**Strain normal to the plane of CuHg3S4 (Pmm2) as a function of biaxial strain in the (010) plane**

For CuHg3S4 (Pmm2), I searched for the biaxial strain in the (010) plane that gives a strain normal to the plane of −1.048 %, within 0.200 %. The runs used PET-OMAD-S in UPET. The runs are limited to -2, -1, +1 and +2 %.

The first run, at −2 %, gives 2.059 %. Right now the value is too high. Since a crystal that is stretched in a plane usually gets thinner across it, I moved to −1 %. The value there is 0.845 %. A linear estimate through the last two runs points to about +0.6 %. +1 % is the nearest setting available, and it gives −1.121 %. That is close enough to the target of −1.048 %, and I stopped there.